**Dependence of the change in volume per atom of Hg2TeO3 (Pma2) on pressure**

Calculations with PBE+D3(BJ) in VASP are used to find the pressure at which Hg2TeO3 (Pma2) attains a change in volume per atom of -10.9 %, to within 0.4 %. Calculations are available only at the settings 0.5, 1, 1.5 and 2 GPa.

Starting at 0.5 GPa, the calculation returns -3.2 %. The value from the first run, made at the end of the available range, is too high. The search accordingly moves to the settings that remain on one side, beginning with 1.5 GPa, which gives -8.4 %. A linear estimate from the last two results places the target near 1.98 GPa. The closest setting available, 2 GPa, yields -10.9 %. This satisfies the tolerance, which concludes the search.